Which strain along [111] under uniaxial stress gives TaCu3Se4 (P-43m) an electronic permittivity of 6.746, to a tolerance of 0.004? Runs with r2SCAN+D3(BJ) in the unnamed plane-wave code settle the question. Calculations are available at the following settings only: 0, +0.8, +1.6 and +2.4 %.

The search begins at 0 %, which gives 6.831.

At the extreme setting used first, the value was too high. This leaves only the settings on one side to be tried. The run at +0.8 % gives 6.800.

A linear estimate from the last two results places the target near +2.19 %. The closest setting that can be used is +2.4 %, which yields 6.747.

This falls within the tolerance of the target, so the search ends.